# Locating the biaxial strain in the (001) plane at which NbO2 (Pbca) reaches a target strain normal to the plane

The target is a strain normal to the plane of 1.89 % for NbO2 (Pbca), with a tolerance of 0.20 %. We vary the biaxial strain in the (001) plane and calculate each setting with PBE in Quantum ESPRESSO. Only the settings -2, -1, +1 and +2 % can be computed, and the search is restricted to these values.

We start at −1 % and obtain 0.80 %.

The result so far is too low, and a crystal that is stretched in a plane usually gets thinner across it. On that basis the search continues with −2 %, which returns 1.80 %.

That is close enough to the target of 1.89 %, and the search stops after two runs.